# Dependence of the formation energy of La3Ag4Sn4 (Immm) on share of Ag replaced by Au

The question is which share of Ag replaced by Au brings the formation energy of La3Ag4Sn4 (Immm) to -0.63 eV/atom, within 0.01 eV/atom. It is answered by PBEsol calculations carried out with the unnamed plane-wave code. Runs are available at 0, 25, 50, 75 and 100 % and at no intermediate or further settings.

The first calculation is done at 25 % and gives -0.68 eV/atom. Too low a value was obtained. With only one run the direction is unknown, so a second one is done at 50 %. It gives -0.71 eV/atom. The last step went in the wrong direction, so the next run is at 0 %, on the other side. It gives -0.63 eV/atom. This is sufficiently close to the target of -0.63 eV/atom, so the search ends after three runs.